Which of 13 crystals of space group Immm that contain oxygen has a band gap of 0.5 eV, within 0.1 eV? We answer this by calculating the band gap with r2SCAN in GPAW, one candidate after the other. The following table gives the volume per atom for each candidate, as obtained in earlier calculations.

```
candidate,volume per atom (Å³)
TiTa2NbO8,11.5
HfTi2SiO8,10.3
HfSi2GeO8,9.4
GeSn3O8,11.3
Sr2PbO3,17.5
Sr2PdO3,15.2
Sr2CuO3,14.6
HfNb3O8,11.9
Si3PbO8,9.3
Si2GeSnO8,9.2
ZrHf2O6,10.8
HfSiSn2O8,11.1
TiSi2GeO8,8.9
```

For crystals of space group Immm that contain oxygen, earlier results suggest that the band gap is mostly smaller when the volume per atom is larger. The choice of candidates follows this trend.

For the first candidate, HfSiSn2O8, the calculation gives 3.0 eV.

That is too high, so the next candidate has a larger volume per atom: Sr2PdO3, with 15.2 Å³. It gives 0.5 eV.

That settles it after two runs: this crystal is the one we were looking for.